To find the isotropic strain at which ScAl3 (Cu3Au type) has a volume per atom of 15.9 Å³, within 0.1 Å³, a series of PBEsol calculations was run in the unnamed plane-wave code. Runs can be performed at -3, -2.4, -1.8, -1.2, -0.6 and 0 %, and at no settings in between.

A first calculation at 0 % returns 16.9 Å³.

At this point the result is too high. It is known that a stretched lattice has more volume per atom. This points the search toward -0.6 %, where the value is 16.6 Å³.

A linear estimate from the last two results places the target near -2.00 %, so the next run is at -1.8 %, the closest available setting. It yields 16.0 Å³.

That value is close enough to the target of 15.9 Å³, and no further runs are needed.